### Screening point defects in crystals that contain phosphorus for a given change in volume per atom

This entry searches 8 point defects in crystals that contain phosphorus for one with a change in volume per atom of 0.792 %, within 0.100 %. Candidates are calculated one by one with PBEsol+D3 in GPAW 26.7.0. Known distance to the site's neighbours, taken from earlier calculations, per candidate:

```
candidate     crystal structure                                                             defect  mean distance to neighbours (Å)
Al2AsP                      R3m                 14.3% Ge, −1.2% biaxial strain in the (0001) plane                             2.43
GaB2P3                   Cmc2_1                                                             25% Si                             2.23
Ga2In4As3P3                P3m1                                                           11.1% Se                             2.65
AlGa3P4                   P-43m                                                           16.7% Hg                             2.47
LiHgP                       R3m  Cu-doped, +3% biaxial strain in the (111) plane, cell of 24 atoms                             2.48
Al2BAsP2                  I-4m2                                         Si-doped, cell of 30 atoms                             2.36
Al2Ga2Sb2AsP                 Pm                                                             25% Si                             2.52
AlGa2InP4                    Cm                                                             25% Ge                             2.42
```

For point defects in crystals that contain phosphorus, earlier results indicate that the change in volume per atom is mostly smaller where the distance to the site's neighbours is larger. The search uses this to decide which candidate to try.

1. The first candidate is Si-doped Al2BAsP2. Its change in volume per atom is 2.481 %.
2. That is too high. So the next candidate has a larger distance to the site's neighbours: AlGa2InP4 with 25% Ge, with 2.42 Å. It gives 0.762 %.

This is the one that was looked for, with the target of 0.792 % met.